## Determination of the biaxial strain in the (0001) plane that yields a prescribed mean nearest-neighbour distance in SnS2 (CdI2 type)

For SnS2 (CdI2 type), the biaxial strain in the (0001) plane giving a mean nearest-neighbour distance of 2.575 Å within 0.002 Å is searched for, using revPBE+D3(BJ) as implemented in CP2K 2026.2. The settings considered here are restricted to -3.6, -2.4, -1.2 and 0 %.

A first calculation at 0 % gives 2.587 Å.

It is known that stretching a crystal usually moves its atoms apart. With the current value too high, the calculation was therefore repeated at -2.4 %, which yielded 2.563 Å.

A straight line through the last two runs reaches the target at about -1.2 %. The nearest available setting, -1.2 %, gives 2.575 Å.

The search ends at -1.2 %, which gives 2.575 Å and satisfies the target, after three runs.